### Density of states near the Fermi level of In2Au (antifluorite) and the share of In replaced by Pd required for a given value

The density of states near the Fermi level of In2Au (antifluorite) is to be brought to 0.339 states/eV per atom, within 0.030 states/eV per atom, by adjusting the share of In replaced by Pd. Each run is an r2SCAN calculation in the unnamed plane-wave code. Runs can be performed only at 0, 12.5, 50, 87.5 and 100 %.

The initial run is made at 100 % and gives 1.708 states/eV per atom.

At the extreme setting used first, the value was too high. This leaves only the settings on one side to be tried. The run at 50 % gives 0.426 states/eV per atom.

The change was in the right direction but too small, and 0 %, further along, is tried next, giving 0.321 states/eV per atom.

This falls within the tolerance of the target, so the search ends.

By interpolation between runs, the setting for exactly 0.339 states/eV per atom is roughly 8.6 %.

The complete sequence of runs is tabulated below.

\begin{tabular}{lr}
\hline
share replaced (\%) & DOS within 0.4 eV of the Fermi level (states/eV per atom) \\
\hline
100 & 1.708 \\
50 & 0.426 \\
0 & 0.321 \\
\hline
\end{tabular}